For CdTe (rock salt), the strain along [001] under uniaxial stress is sought at which its density comes to 7.11 g/cm³, within 0.01 g/cm³, by means of r2SCAN calculations performed with VASP. Calculations are available only at -0.8, 0, +0.8 and +1.6 %, so the answer can be given only in terms of these settings.

The search begins at 0 %, where the calculation yields 7.08 g/cm³.

The present value is too low. Given that stretching a crystal usually lowers its density, the appropriate step is towards −0.8 %, and the run at that setting returned 7.11 g/cm³. This falls within the tolerance around the target of 7.11 g/cm³, so the search closes after two runs.